Which biaxial strain in the (010) plane puts the band gap of Li3PO4 (Pnma) at 5.570 eV, allowing 0.010 eV either way? Runs with PBEsol in VASP provide the answer. Runs were possible at a fixed set of values, namely 0, +1, +2 and +3 %.

At 0 %, the first calculation yields 5.842 eV. The first run sat at one end of the range of settings, and its result came out too high. That leaves settings on one side only. The next run, at +2 %, gives 5.666 eV. Drawing a straight line through the last two results points to about +3.1 %. The closest setting we can use is +3 %. It gives 5.575 eV. That is within the tolerance, so the search ends here.